The question is at which strain along [001] under uniaxial stress the uniaxial stress of Nb2Co2SiGe (P-4m2) reaches −7.33 GPa, within 0.70 GPa. I answered it with MS-PBEl calculations in VASP 6.6.1. Runs are restricted to the following settings: -2.4, -1.2, +1.2 and +2.4 %.

The first run, at −1.2 %, gives −3.69 GPa.

So far the value is too high. The next setting follows from the fact that more stretching needs more tensile stress, which points to −2.4 %. Its result is −7.34 GPa. With this result inside the tolerance, the search is complete after two runs.